Among 12 crystals of four elements, I looked for one with a density of 4.953 g/cm³, within 0.100 g/cm³. I calculated the density with PBEsol in VASP, one candidate at a time. Each candidate is listed below with its mean atomic mass, known in advance.

```
candidate    structure  mean atomic mass (u)
LuAlSi2O7         C2/c                    34
NbSi2SnC2         P3m1                    49
Ga4As2PN         P-42m                    59
YSc2GaN4        I4/mmm                    38
YV2AlO8            I-4                    29
Si3GeSnC3         Pmm2                    39
CaLiAlF6         P-31c                    21
TaNbMo2Si4        Pmmm                    72
NbZn2BiN4           Pm                    61
Co2CuPdO4         P2/m                    44
Mg2Zn4Te3S3       P3m1                    66
Ti3Nb2CN4          R3m                    40
```

Earlier results show that, among crystals of four elements, a higher mean atomic mass mostly goes with a higher density. This guided which candidate I tried next.

For the first candidate, NbZn2BiN4, I obtained 7.736 g/cm³. To bring the value down, I turned to a crystal with a lower mean atomic mass. That was LuAlSi2O7, at 34 u, which gave 4.947 g/cm³. Since this result is within the tolerance, I stopped here. This is the crystal the search was for.